Out of 13 crystals that contain chromium, we look for a crystal whose bulk modulus comes to 156.5 GPa, allowing 10.0 GPa. Its bulk modulus is computed candidate by candidate with SevenNet-l3i5 in SevenNet. Each candidate's mean nearest-neighbour distance is available from earlier calculations, and the table that follows sets these values side by side.

| candidate | structure | mean nearest-neighbour distance (Å) |
|---|---|---|
| ZrCrN2 | P-6 | 2.06 |
| CrMoN2 | P-3m1 | 2.11 |
| CrMoC | P3m1 | 2.04 |
| CrMoN2 | Cm | 2.06 |
| TaCrN2 | P-3m1 | 2.09 |
| Cr5Te5S3 | Cm | 2.48 |
| HfNbCrN3 | P3m1 | 2.13 |
| TiCrN2 | P4/mmm | 2.09 |
| Ba2TiCrO6 | P4/mmm | 2.17 |
| Cr3FeCoMoB4 | Pm | 2.04 |
| CrFeTe2 | Pmma | 2.72 |
| Zr4CrN5 | I4/m | 2.21 |
| Cr2AlAs | P2_1 | 2.43 |

Earlier results for crystals that contain chromium show that those with a larger mean nearest-neighbour distance mostly have a lower bulk modulus. This trend guides the choice of which candidate to try next.

We start with Cr3FeCoMoB4, for which the calculation gives 291.9 GPa.

Being above the target, the result points toward a larger mean nearest-neighbour distance, so we calculate Cr5Te5S3 (2.48 Å) and find 37.4 GPa.

From the last two points, a straight line reaches the target at a mean nearest-neighbour distance of about 2.27 Å. We therefore calculate Zr4CrN5, whose mean nearest-neighbour distance of 2.21 Å is closest, and obtain 211.7 GPa.

Since the value lies above the target, we turn to a crystal with a larger mean nearest-neighbour distance, namely Cr2AlAs with 2.43 Å, and obtain 152.4 GPa.

This crystal is therefore the one the search was looking for.